### How the thickness of a film with (001) faces must be set to reach the wanted density of states near the Fermi level in Ti2CrN3 (Immm)

Find the thickness of a film with (001) faces that brings the density of states near the Fermi level of Ti2CrN3 (Immm) to 0.393 states/eV per atom within 0.004 states/eV per atom. Calculations use PBEsol in Quantum ESPRESSO. The available settings are 4.4, 8.8, 13.2 and 17.5 Å. Runs cannot be performed anywhere else.

Run 1 at 17.5 Å: 0.384 states/eV per atom.
Since the first run was already at an end of the range and came out too low, all remaining settings lie on one side. 8.8 Å is next and gives 0.415 states/eV per atom.
With the target between the values at 8.8 Å and 17.5 Å, we take 13.2 Å and find 0.393 states/eV per atom.
That is close enough to the target, so we stop here.